# Locating, among platinum-doped crystals that contain nickel, a crystal of given substitution energy

Among 14 platinum-doped crystals that contain nickel, I looked for one with a substitution energy of -0.519 eV within 0.050 eV, calculating the substitution energy with PET-OMat-S in UPET for one candidate at a time.

Earlier calculations provide the distance to the site's neighbours for each of the candidates. These values are collected in the table below.

| candidate | crystal structure | defect | mean distance to neighbours (Å) |
|---|---|---|---|
| CoNiSi3Ge | R3m | Pt-doped, cell of 24 atoms | 2.4872 |
| MnNi | CsCl type | Pt-doped, cell of 32 atoms | 2.5894 |
| Ni23B6 | Fm-3m | Pt-doped, cell of 29 atoms | 2.4660 |
| NiSi | P2_13 | Pt-doped, cell of 32 atoms | 2.5203 |
| In2Ni | I4/mcm | Pt-doped, cell of 24 atoms | 2.8150 |
| FeCoNi | Imm2 | Pt-doped, cell of 27 atoms | 2.5630 |
| BaHfAl6Ni4 | P6/mmm | Pt-doped, cell of 36 atoms | 2.6181 |
| Al2NiAgRu | I4mm | Pt-doped, cell of 25 atoms | 2.8488 |
| HfNi5 | F-43m | Pt-doped, cell of 24 atoms | 2.8175 |
| AlCo2Ni | I4/mmm | Pt-doped, cell of 32 atoms | 2.5866 |
| FeNi4 | I4/m | Pt-doped, cell of 30 atoms | 2.5527 |
| Fe2Ni | I4/mmm | Pt-doped, −2% biaxial strain in the (001) plane, cell of 27 atoms | 2.5617 |
| Fe2CoNi | Pmm2 | Pt-doped, cell of 24 atoms | 2.5890 |
| Ni3Si | Cu3Au type | Pt-doped, cell of 32 atoms | 2.5466 |

Earlier results for platinum-doped crystals that contain nickel show that those with a larger distance to the site's neighbours mostly have a lower substitution energy. I used this trend to guide the choice of candidates.

1. My first calculation was for Pt-doped FeNi4, giving -0.236 eV.
2. Since the result is above the target, the next candidate was Pt-doped BaHfAl6Ni4, with a larger distance to the site's neighbours of 2.6181 Å. This gave -1.016 eV.
3. A straight line through the last two results puts the target at a distance to the site's neighbours of about 2.5764 Å. Of the remaining candidates, Pt-doped AlCo2Ni comes closest, at 2.5866 Å, and it gave -0.367 eV.
4. Drawing a straight line through the two most recent points, I expect the target at a distance to the site's neighbours of roughly 2.5940 Å. I therefore calculated Pt-doped MnNi, whose distance to the site's neighbours of 2.5894 Å is the closest left, and obtained -0.517 eV.

With this result inside the tolerance, I identified this crystal as the one sought.